This section determines the biaxial strain in the (100) plane at which LiMnAs (P4/nmm) attains an in-plane stress of 0.774 GPa, with a tolerance of 0.100 GPa. All runs use PBEsol in VASP. The settings open to calculation are -1, -0.5, +0.5 and +1 %.

A first calculation at -0.5 % gives -0.569 GPa. The current value is too low. Since more stretching needs more tensile stress, the setting should move accordingly. The next run uses +0.5 %. Its value is 0.551 GPa. The last step went the right way but not far enough. The next run, further on at +1 %, gives 1.078 GPa. The results for +0.5 % and +1 % enclose the target of 0.774 GPa. These two settings are adjacent among those available. Neither is close enough to the target. The better of the pair is +0.5 %, at 0.551 GPa. A straight line through both results crosses the target at roughly +0.71 %.